A search among crystals that contain tellurium for a crystal with a given minimum direct gap

This protocol describes a search through 10 crystals that contain tellurium for a minimum direct gap of 0.5 eV, within 0.1 eV. The candidates are calculated one by one with GPAW 26.7.0 at the PBE+D3(BJ) level.

Previous calculations provide the formation energy of all candidates, and we summarise them in the table that follows.

| candidate | formation energy (eV/atom) |
|---|---|
| Ga2In2TeS3 (Cm) | -0.53 |
| W2TeSe3 (Pmm2) | -0.43 |
| Ga2In2TeSe3 (Pm) | -0.44 |
| InBi2SbTe4S2 (Pm) | -0.31 |
| Bi3SbTe4Se2 (Cm) | -0.24 |
| Y2Bi2Te3Se3 (Cm) | -1.01 |
| W2Mo2Te3S5 (Cm) | -0.65 |
| WMoTe2S2 (P3m1) | -0.54 |
| Y4TeSeO4 (C2/m) | -3.11 |
| Bi2Sb2Te2SeS3 (Cm) | -0.29 |

Previous results for crystals that contain tellurium suggest a rule we can use here: a higher formation energy mostly comes with a smaller minimum direct gap. We pick candidates accordingly.

We start with Y2Bi2Te3Se3 and obtain a minimum direct gap of 0.9 eV. That is too high, so a crystal with a higher formation energy is next: Bi3SbTe4Se2, with a formation energy of -0.24 eV/atom. It gives 0.3 eV. Joining the two latest results by a straight line, we expect the target near a formation energy of -0.50 eV/atom. We take Ga2In2TeS3, whose formation energy of -0.53 eV/atom is nearest, and obtain 0.7 eV. A straight line through the two latest points gives a formation energy of about -0.39 eV/atom. The nearest candidate left is W2TeSe3 (-0.43 eV/atom), which gives 0.9 eV. The result for W2TeSe3 moved away from the target, against the rule of thumb. So the formation energy is not all that counts. We continue the search. Since we are above the target, we move to a higher formation energy. Bi2Sb2Te2SeS3, at -0.29 eV/atom, gives 0.5 eV. The search is complete: this is the crystal we were after, found after five runs.